For Al2Ga2Sb3As (R3m), the aim is a band gap of 0.645 eV, within 0.030 eV. The question is what share of Al replaced by In gets there, and r2SCAN calculations in the unnamed code answer it. The search is confined to 0, 16.7, 66.7 and 100 %, as these are the only settings at which runs can be made.

At 100 %, the starting point, the result is 0.000 eV. A shortfall at the very edge of the range tells us where not to look. The search therefore continues on the one remaining side with 66.7 %, which returns 0.186 eV. Heading the right way but not yet there, the next calculation goes on to 16.7 %. It returns 0.625 eV. Close enough: the search is complete.